The objective is a Drude plasma energy of 9.077 eV for Pt (fcc), to within 0.010 eV, by adjusting the pressure. Each run is a PBEsol calculation in VASP. Only the following settings can be evaluated: 0, 1.5, 3, 4.5 and 6 GPa.

At 0 GPa, the initial run gives 8.878 eV. The opening run was placed at the end of the range and returned a value below the target. This leaves candidate settings on one side only. The run at 3 GPa follows and yields 8.980 eV.

A linear estimate from the last two runs places the target near 5.9 GPa. The run is therefore made at 6 GPa, the closest available setting, and gives 9.082 eV. The result is close enough to the target, and the search stops after three runs.